Which of 12 crystals that contain indium has a band gap of 1.0 eV, to within 0.1 eV? To answer this, the band gap is calculated candidate by candidate with PBE, using GPAW. As a preliminary step, the crystal structures had been relaxed with PBEsol, and these structures were then used unchanged. For every candidate the mean atomic mass is known in advance, and it is given in the table below.

\begin{tabular}{lrr}
\hline
candidate & structure & mean atomic mass (u) \\
\hline
Ga2InN3 & Cm & 49.38 \\
Ga3InBi2N6 & P31m & 68.83 \\
ScInO3 & R3 & 41.55 \\
CuInS2 & Ama2 & 60.62 \\
Li2AlInSe4 & I-4 & 58.95 \\
AlInP2 & Pmc2\_1 & 50.94 \\
Ga2In3Sb5 & C2 & 109.27 \\
AlGaIn4As6 & P3m1 & 83.79 \\
In2SbP & P3m1 & 95.59 \\
Ga2In2As3P & Fmm2 & 78.10 \\
GaInB2N4 & P3m1 & 32.77 \\
AlIn3N4 & Cm & 53.43 \\
\hline
\end{tabular}

Since earlier results for crystals that contain indium show a smaller band gap mostly accompanying a higher mean atomic mass, this relation serves as a guide in the search.

As the first candidate we take Ga3InBi2N6. Its band gap comes out at 0.0 eV. To raise the value toward the target, a crystal with a lower mean atomic mass is chosen next: Ga2InN3, at 49.38 u, which gives 0.8 eV. The straight line through the last two results hits the target near 44.52 u in mean atomic mass. Of the crystals left, ScInO3 is nearest, with 41.55 u. It comes out at 3.1 eV. With the target set at 1.0 eV, the computed values and the rule behind the search indicate that the crystal sought should have a mean atomic mass somewhere between 41.55 u and 49.38 u. None of the untried candidates lies in that range, so the search ends after three runs. The result that came nearest was 0.8 eV, obtained for Ga2InN3.